# Selecting from crystals that contain tin by their effective electron masses

Which of 12 crystals that contain tin has an effective electron mass of 0.45 mₑ, within 0.02 mₑ? To find out, the effective electron mass is calculated with PBE in SIESTA 5.4.2 for one candidate at a time. Relaxation of the crystal structures had been carried out with PBEsol before the present calculations. For every candidate the minimum direct gap is already known from earlier calculations. The table below collects these values.

```
candidate  structure  minimum direct gap (eV)
Si2GeSnO8       P3m1                    3.053
Hf3SnO8         Pmm2                    2.815
ZrGe2SnO8       Pmm2                    0.859
KLaSn2O6       I-42m                    1.563
Si2SnO6           C2                    3.562
Ca2ZrSnO6       Amm2                    3.271
Si3SnO8         C2/m                    3.213
LaTaSn2O6       C2/m                    1.941
HfSnO4          Cmmm                    2.179
HfSnO4      P2_12_12                    3.010
Si2Ge3Sn       I-4m2                    0.307
ZnSnO3           R32                    1.379
```

In the search that follows, one guide is the trend seen earlier for crystals that contain tin: where the minimum direct gap is larger, the effective electron mass is mostly larger as well.

1. For ZnSnO3, the first candidate, the calculation gives 0.19 mₑ.
2. With the last value too low, Si2GeSnO8 is taken next, as its minimum direct gap (3.053 eV) is larger. The calculation yields 0.68 mₑ.
3. A linear estimate from the two latest results places the target near a minimum direct gap of 2.267 eV. Among the remaining candidates, HfSnO4 (Cmmm) (2.179 eV) is closest, and its result is 0.33 mₑ.
4. Drawing a straight line through the last two points, one expects the target at a minimum direct gap of roughly 2.479 eV. The nearest remaining crystal is Hf3SnO8, with 2.815 eV, which yields 0.45 mₑ.

Here the target of 0.45 mₑ is met, and the crystal in question has been found after four runs.